The aim here is to find the biaxial strain in the (100) plane at which the density of Cd4HgSe5 (I-4m2) comes to 6.032 g/cm³, within 0.008 g/cm³. Each step is an LDA calculation run in SIESTA 5.4.2. Calculations are available only at 0, +1, +2 and +3 %, so the answer has to be one of these settings.

A first calculation at 0 % yields 6.203 g/cm³.

+1 % is the next choice: the value is too high, and stretching a crystal usually lowers its density. It yields 6.147 g/cm³.

The linear estimate from the last two runs is about +3.1 %. The nearest setting we can use is +3 %, giving 6.034 g/cm³.

That is close enough to 6.032 g/cm³, and the search stops after three runs.